**Finding the pressure at which Al3Ga5As8 (Cm) reaches a wanted volume per atom**

We look for the pressure at which Al3Ga5As8 (Cm) has a volume per atom of 23.05 Å³ (to within 0.10 Å³), using PET-OMat-S in UPET. Runs can be performed at 0, 2, 4 and 8 GPa, but not at any intermediate setting.

Starting at 8 GPa, we obtain 21.40 Å³. The value we have is too low, and pressure lowers the volume per atom. This places the next run at 2 GPa, which returns 23.00 Å³. This matches the target of 23.05 Å³ within the tolerance, so the search ends.